For GaInCu2O4 (P-3m1), the minimum direct gap depends on the thickness of a film with (10-10) faces. This search finds the thickness of a film with (10-10) faces that gives a minimum direct gap of 0.793 eV, within 0.002 eV. The calculations are done with PBEsol in VASP. The available settings are limited to 5.4, 8.2, 10.9 and 13.6 Å.

A first calculation is made at 10.9 Å. It returns 0.787 eV. This value is too low. A single run does not show which direction raises it. A second run is therefore made at 8.2 Å. It gives 0.792 eV. The result is close enough to the target. The search finishes after two runs.